## A target maximum zone-centre phonon frequency without LO shift among crystals that contain silicon

The workflow calculates the maximum zone-centre phonon frequency without LO shift of 8 crystals that contain silicon, one at a time. It stops when a result lies within 20 cm⁻¹ of 471 cm⁻¹. The calculations use PET-OMAD-S in UPET. Earlier calculations provide the starting data. The table lists the mean nearest-neighbour distance for each candidate.

```
candidate     structure  mean nearest-neighbour distance (Å)
HfSiS4             Cmmm                               2.3355
PdPtSi     half-Heusler                               2.4497
SiGeSnN4             Cm                               1.9036
Ti10SiGe5          Amm2                               2.5570
SiGe7             P-4m2                               2.4348
HfPtSi2          Pmn2_1                               2.5728
TiSi3C4              Cm                               1.7762
ZnSiSb2            P3m1                               2.5792
```

Among crystals that contain silicon, a larger mean nearest-neighbour distance mostly goes with a lower maximum zone-centre phonon frequency without LO shift. The search uses this to choose the next candidate. The search begins with SiGe7, which gives a maximum zone-centre phonon frequency without LO shift of 381 cm⁻¹. The value falls short of the target. A crystal with a smaller mean nearest-neighbour distance is chosen next: HfSiS4, at 2.3355 Å. It gives 463 cm⁻¹. This crystal is the one that was looked for. The search ends here.